At what strain along [010] under uniaxial stress does the volume per atom of HfTa4C5 (C2/m) reach 11.28 Å³, to within 0.01 Å³? We answer this with calculations using PET-MAD-S 1.6 in UPET. In this exercise the calculations can be carried out only at the settings -2.4, -1.6, -0.8 and 0 %, so the answer must be chosen from among these values.

At 0 %, the starting point, the result is 11.33 Å³.

So far the value is too high. Since stretching a crystal usually gives it more volume, the next setting should lie on the side that corrects this, and we therefore try −0.8 %, which gives 11.29 Å³.

This falls within the tolerance, and with it the search ends after two runs in all.